For Ga2In3P5 (I-4m2), we need the share of In replaced by Al at which its maximum zone-centre vibration frequency comes to 460.0 cm⁻¹ within 6.0 cm⁻¹. We find it with PBE runs in the unnamed code. We can run at 0, 33.3, 66.7 and 100 % only.

We start at 33.3 % and obtain 422.2 cm⁻¹. Too low so far. To find the right direction, a second run at 66.7 % is made, giving 446.0 cm⁻¹. From a straight line through the two latest results, the target should lie near 86 %. The closest setting, 100 %, gives 464.0 cm⁻¹. Since this falls within the tolerance, no further run is needed.